### Which strain along [010] under uniaxial stress gives Al4AsP3 (Amm2) the wanted volume per atom

Aim: find the strain along [010] under uniaxial stress at which Al4AsP3 (Amm2) has a volume per atom of 21.224 Å³, within 0.020 Å³. Calculations with r2SCAN in the unnamed code. Runs can be set up at -1.2, 0, +1.2 and +2.4 %. Intermediate settings are not possible.

Run 1, at +2.4 %, gives 21.356 Å³. The value is too high. Stretching a crystal usually gives it more volume, so the search moves to +1.2 %, which gives 21.236 Å³. The target was 21.224 Å³, and this result is within tolerance. Done.